## Finding the biaxial strain in the (001) plane that gives HfGeO4 (Cmmm) a chosen minimum optical phonon frequency

Using PBEsol in Quantum ESPRESSO 7.5, we search for the biaxial strain in the (001) plane at which the minimum optical phonon frequency of HfGeO4 (Cmmm) equals 139.6 cm⁻¹, give or take 0.8 cm⁻¹. Calculations are available only at 0, +1, +2 and +3 %, so the answer has to be one of these settings.

The search opens with a run at 0 %, which gives 127.7 cm⁻¹. Too low at the outermost setting: the remaining candidates all lie on one side. Moving to +2 %, we obtain 142.8 cm⁻¹. Between 0 % and +2 % the result must cross the target. At +1 %, within that interval, we obtain 139.5 cm⁻¹. The result is therefore acceptable and no further runs are needed.